Search over biaxial strain in the (100) plane for a set volume per atom in Ru2Si (Pnma)

PET-OMat-S calculations in UPET 0.3.1 are used to find the biaxial strain in the (100) plane that gives Ru2Si (Pnma) a volume per atom of 13.235 Å³. A result within 0.020 Å³ counts as a match. The choice of setting is limited to -1, 0, +1 and +2 %.

The first run, at +2 %, gives 13.515 Å³. A value that is too high calls for a change of setting. It is known that stretching a crystal usually gives it more volume. This points to 0 %. With 0 %, the value is 13.244 Å³. This is within the tolerance of the target. The search ends.